## Longitudinal speed of sound among crystals that contain magnesium

The aim is to identify, among 10 crystals that contain magnesium, a crystal whose longitudinal speed of sound is 3.485 km/s within 0.200 km/s. Calculations with PET-OMAD-S in UPET 0.3.1 are performed on one candidate at a time. The volumes per atom of the candidates are known from previous calculations and are given below.

| candidate | structure | volume per atom (Å³) |
|---|---|---|
| MgAl3InCdS8 | R3m | 19.8 |
| MgZnSe2 | P4/mmm | 19.3 |
| Y2MgB6 | R-3m | 11.2 |
| MgCd3Te4 | P-4m2 | 34.0 |
| MgAg2SnTe3S | Cc | 29.9 |
| Mg2Zn2CdTe5 | I-4m2 | 31.3 |
| Mg8SiSn3 | Pm-3m | 24.4 |
| Mg2FeH6 | Fm-3m | 7.1 |
| Mg6BiAs3 | Cm | 22.8 |
| MgAgN | Pnma | 13.0 |

Prior results for crystals that contain magnesium suggest that the longitudinal speed of sound is mostly lower where the volume per atom is larger, and the search makes use of this relation.

The initial candidate, MgZnSe2, gives a value of 4.790 km/s.

Since the value exceeds the target, the search turns to a crystal with a larger volume per atom, namely Mg8SiSn3 (24.4 Å³). The result is 4.807 km/s.

Against the expectation from the rule of thumb, Mg8SiSn3 gives a value further from the target. The volume per atom is therefore not the sole factor, and the search proceeds. As the result is too high, Mg2Zn2CdTe5 is chosen next, its volume per atom of 31.3 Å³ being larger. It produces 3.513 km/s.

Accordingly, this is the crystal sought, and no further candidates need to be examined.